Tuning the density of VPt2 (Immm) by biaxial strain in the (100) plane

We search for the biaxial strain in the (100) plane that brings the density of VPt2 (Immm) to 16.517 g/cm³ ± 0.040 g/cm³, using r2SCAN in GPAW. The accessible settings are limited to -1.2, 0, +1.2 and +2.4 %.

A first calculation at 0 % returns 16.809 g/cm³.

The current value is too high. It is known that stretching a crystal usually lowers its density. Accordingly, +1.2 % comes next and yields 16.531 g/cm³.

With the result this close to 16.517 g/cm³, within the tolerance, no further runs are needed. The search took two runs.